Target: an elastic constant C11 of 46.23 GPa, within 10.00 GPa. Candidates: 10 crystals of two elements. Each is calculated with PBE in SIESTA 5.4.2, one at a time.

For each candidate, the volume per atom from earlier calculations is shown in the table.

| candidate | volume per atom (Å³) |
|---|---|
| AlN (wurtzite) | 10.69 |
| Si3N4 (P6_3/m) | 10.75 |
| Na2Se (P6_3/mmc) | 23.35 |
| Mg2Sn (antifluorite) | 26.49 |
| InN (wurtzite) | 16.48 |
| Zn3W (Cu3Au type) | 14.17 |
| Ru3Mo (Cu3Au type) | 14.33 |
| GaBi (zinc blende) | 34.21 |
| Ta2Mo (P-3m1) | 17.38 |
| CoSi2 (fluorite) | 12.97 |

Earlier data on crystals of two elements show a trend. A larger volume per atom mostly comes with a lower elastic constant C11. We start with Zn3W, which gives 257.55 GPa. Too high. Next is Mg2Sn, whose volume per atom is larger at 26.49 Å³. The result is 73.92 GPa. This is too high. A crystal with a larger volume per atom is next: GaBi, with 34.21 Å³. It gives 55.08 GPa. That is within the tolerance, so this crystal is the one sought. The search took three runs.